Setting the density of GaBAs2 (R3m) by adjustment of strain along [0001] under uniaxial stress

The objective is a density of 5.32 g/cm³ for GaBAs2 (R3m), to within 0.01 g/cm³, by adjusting the strain along [0001] under uniaxial stress. Each run is an r2SCAN calculation in VASP 6.6.1. Calculations are available only at the following settings: -1.5, 0, +1.5 and +3 %.

The search begins at 0 %, which gives 5.27 g/cm³. The value so far is too low. Since stretching a crystal usually lowers its density, the next run uses −1.5 %, which gives 5.32 g/cm³. This is within the tolerance of the target, and the search ends.